**Selecting from single layers that contain oxygen by electron affinity**

Goal: among 10 single layers that contain oxygen, a crystal with an electron affinity of 0.97 eV (within 0.20 eV). Each candidate was run singly with r2SCAN+D3(BJ) in VASP 6.6.1.

Values of band gap from earlier calculations, one per candidate:

```
candidate  band gap (eV)
ZnCdH4O4            2.85
MgCdH4O4            3.21
BiBrO               2.87
BiClO               3.21
Ge3Sb2O9            4.71
AlHO2               5.00
Bi2BrClO2           3.01
CaH2O2              4.46
BiIO                1.93
Sb2S2O              2.23
```

Among single layers that contain oxygen, a larger band gap had mostly gone with a smaller electron affinity in earlier results. The search was steered by this.

The first crystal calculated was BiClO, with a result of 4.50 eV. Since the value was too high, the next candidate needed a larger band gap. Ge3Sb2O9, at 4.71 eV, was run and gave 1.95 eV. Result too high. Moved to a larger band gap with AlHO2 (5.00 eV): 0.86 eV. Its result lay within the tolerance, so this was the crystal looked for. The search ended after three runs.